Finding the pressure that gives Sr2TiSnO6 (Fm-3m) the wanted mean nearest-neighbour distance

Question: which pressure brings the mean nearest-neighbour distance of Sr2TiSnO6 (Fm-3m) to 2.1424 Å, within 0.0010 Å? We use MACE-MPA-0 calculations in MACE to find out. You can run the calculation at 0, 1.5, 3, 4.5 and 6 GPa, but at no other setting.

The first run is at 0 GPa. It gives 2.1484 Å.

The value so far is too high. Since pressure usually brings the atoms closer together, we move to 1.5 GPa. It gives 2.1418 Å.

This is close enough to 2.1424 Å. We stop after two runs.

If we interpolate between the runs, we get exactly 2.1424 Å at about 1.36 GPa.